Runs at different values of the pressure were performed with PBEsol in VASP in order to bring the effective hole mass of Sc2ZrPbO6 (R32) to 2.221 mₑ, within 0.060 mₑ. The set of settings for which runs are possible is limited to 0, 4, 8, 12 and 16 GPa.

At 16 GPa, a value of 1.728 mₑ is obtained. A value that was too low was obtained at the extreme setting used first, so that only one side of the range was left to be searched. The calculation with 8 GPa gave 2.236 mₑ. The target value, 2.221 mₑ, is thus reached within the tolerance, and the search was stopped.